## Matching a target minimum direct gap within a set of crystals of space group I4/mcm

Which of 9 crystals of space group I4/mcm has a minimum direct gap of 0.4 eV, to within 0.1 eV? To answer this, the minimum direct gap is calculated candidate by candidate with LDA, using SIESTA 5.4.2. The structures used here were not relaxed in the present calculations but had previously been relaxed with PBEsol.

For every candidate the mean atomic mass is known in advance, and it is given in the table below.

```
candidate  mean atomic mass (u)
ZnTl3Cl5                   95.1
CsHF2                      43.0
Na3ZnCl5                   34.6
Rb3ZnCl5                   55.4
Cs3ZnCl5                   71.3
InTlSe2                   119.3
Ba4NaBi3O                 135.0
K3ZnCl5                    40.0
ZrPb3O5                    88.1
```

Among crystals of space group I4/mcm, a higher mean atomic mass has in earlier results mostly gone together with a smaller minimum direct gap. The search uses this to decide which candidate to try.

The first candidate is CsHF2, for which the minimum direct gap comes out as 6.4 eV. To bring the value down toward the target, a crystal with a higher mean atomic mass is chosen next: InTlSe2, at 119.3 u, which gives 0.4 eV. That agrees with the target of 0.4 eV closely enough, so this is the crystal in question, and the search stops.